## Selecting from crystals that contain barium by formation energy

Here the search runs over 13 crystals that contain barium, seeking a formation energy of -3.11 eV/atom within 0.08 eV/atom. We compute one candidate at a time, with SevenNet-0 in SevenNet. The table below gives the known mean atomic mass of each candidate.

\begin{tabular}{lr}
\hline
candidate & mean atomic mass (u) \\
\hline
Ba3SnO (Pm-3m) & 109.3 \\
BaHf2SnO6 (P4/mmm) & 70.9 \\
BaAg2S2 (P-3m1) & 83.4 \\
Ba3Ti2SnO9 (Cmmm) & 51.4 \\
BaZr2GeO6 (Pmm2) & 48.8 \\
BaCuOF (P4/nmm) & 59.0 \\
Ba2TeO (P3m1) & 104.6 \\
BaCaZrTiO6 (F-43m) & 41.2 \\
Ba4Zr2Hf2S11O (I4/mmm) & 72.9 \\
Ba3SrZr2Nb2O12 (I4mm) & 53.0 \\
BaSrSnO4 (Cmc2\_1) & 58.2 \\
Ba3Na2Sr3 (R3m) & 90.1 \\
Ba2CaSn3O9 (P-3m1) & 54.3 \\
\hline
\end{tabular}

We choose with a rule drawn from earlier results for crystals that contain barium: a higher mean atomic mass mostly means a higher formation energy.

The first candidate is Ba3SrZr2Nb2O12, with a formation energy of -3.01 eV/atom.

The value exceeds the target, so we turn to a crystal with a lower mean atomic mass. For Ba3Ti2SnO9, at 51.4 u, the result is -2.83 eV/atom.

This is a step in the wrong direction: Ba3Ti2SnO9 departs from the target despite the rule of thumb. So the mean atomic mass does not decide everything, and we carry on. To bring the value down, we pick BaCaZrTiO6, whose mean atomic mass of 41.2 u is lower. This yields -3.14 eV/atom.

This result is within the tolerance of the target value, so the search stops, having needed three runs.